Searching crystals that contain sulfur for a target effective electron mass

The aim is to find, among 17 crystals that contain sulfur, a crystal with an effective electron mass of 0.53 mₑ, accepted within 0.03 mₑ. Each candidate is calculated separately with rVV10, using Quantum ESPRESSO 7.5.

The following table gives the band gap of the candidates, as obtained in earlier calculations.

| candidate | structure | band gap (eV) |
|---|---|---|
| GeBi2Sb2S7 | P3m1 | 0.5 |
| CS2 | rutile | 2.5 |
| Ge2Sn2TeSe2S | Pm | 0.4 |
| WS2 | P6_3/mmc | 0.9 |
| Sc2Ge2Se2S3 | P3m1 | 1.0 |
| HgPbS2 | P3m1 | 0.5 |
| ZrHf3S8 | P-3m1 | 0.9 |
| MgSnS2 | P4/nmm | 0.6 |
| Sc2Ge2SeS4 | P3m1 | 1.0 |
| Al4TeSeS2 | P3m1 | 0.7 |
| Sn4TeSeS2 | Pm | 0.5 |
| MoS2 | P6_3/mmc | 0.8 |
| Ag2C2SN2O | Pm | 1.9 |
| Sc2Ge2Se3S2 | P-3m1 | 0.9 |
| Hg3Sb2S2Cl8 | C2/m | 2.6 |
| Hf3SnS8 | P-3m1 | 0.9 |
| Pb4TeSeS2 | Pm | 0.3 |

Earlier results for crystals that contain sulfur show that those with a larger band gap mostly have a larger effective electron mass. The next candidate is chosen with this in mind.

1. For the first candidate, ZrHf3S8, the calculation gives 0.71 mₑ.
2. The result is above the target. The search therefore moves to a crystal with a smaller band gap, MgSnS2 (0.6 eV), which gives 0.54 mₑ.

That meets the target of 0.53 mₑ within the tolerance, and the search stops after two runs.